Using MEAM in LAMMPS, we search for the pressure at which the change in volume per atom of FePd (P4/mmm) lies within 0.200 % of -4.326 %. The setting cannot be varied freely here, because results can be obtained at 2.5, 5, 7.5 and 10 GPa and at no other values.

A first calculation at 10 GPa yields -5.432 %.

The first run sat at the very edge of the available settings, and its value came out too low. That leaves only one direction in which to move, so the next run uses 5 GPa. The result is -2.916 %.

From a linear estimate through the last two runs, the target should lie near 7.8 GPa. The closest setting on offer is 7.5 GPa, which gives -4.220 %.

Since this is close enough to the target of -4.326 %, no further runs are needed.

The runs discussed so far are gathered here, listed in the order in which they were performed.

```json
[
  {"pressure (GPa)": 10, "change in volume (%)": -5.432},
  {"pressure (GPa)": 5, "change in volume (%)": -2.916},
  {"pressure (GPa)": 7.5, "change in volume (%)": -4.220}
]
```